# Finding a crystal among crystals of four elements that has the wanted formation energy

The aim is to find, among 14 crystals of four elements, one with a formation energy of -1.1505 eV/atom, within 0.1000 eV/atom. We calculate the formation energy for one candidate at a time with PBEsol in VASP.

The volume per atom of every candidate is already known from earlier calculations:

| candidate | volume per atom (Å³) |
|---|---|
| Ba2LaSbO6 (C2/m) | 16.010 |
| Li2Ga2TeSe3 (C2) | 24.487 |
| AlGaIn6N8 (Pm) | 14.333 |
| SrZr2PbO6 (Cmmm) | 13.880 |
| Cs4SnTe3S (R3m) | 45.570 |
| YSc2Ga2N5 (I4mm) | 11.448 |
| Zn3CdTe3Se (P3m1) | 28.028 |
| BaNb2PbO6 (P4mm) | 13.418 |
| RbLiTa2O6 (R32) | 12.410 |
| ZrPtGe3S7 (I4mm) | 22.042 |
| ZnAg2SnTe4 (I-42m) | 31.210 |
| LiLaAg4Ge4 (P4mm) | 20.143 |
| CdHg4Te4S (Cm) | 32.523 |
| Al3Ga3Sb2As4 (P3m1) | 24.827 |

Since earlier results for crystals of four elements show a larger volume per atom mostly going with a higher formation energy, the search follows that pattern when choosing candidates. The first candidate is Zn3CdTe3Se, with a formation energy of -0.4085 eV/atom. Too high. We move to a smaller volume per atom and try ZrPtGe3S7 (22.042 Å³), which gives -0.2954 eV/atom. The rule of thumb fails for ZrPtGe3S7, whose result is further from the target. So the volume per atom alone isn't enough, and the search continues. Since that is too high, we pick AlGaIn6N8, whose volume per atom is smaller at 14.333 Å³. Its result is -0.2197 eV/atom. That went the wrong way: AlGaIn6N8 is further from the target, which shows that the volume per atom doesn't decide everything. We carry on. Since that is too high, we pick YSc2Ga2N5, whose volume per atom is smaller at 11.448 Å³. Its result is -1.1552 eV/atom. That matches the target of -1.1505 eV/atom, so the search ends here.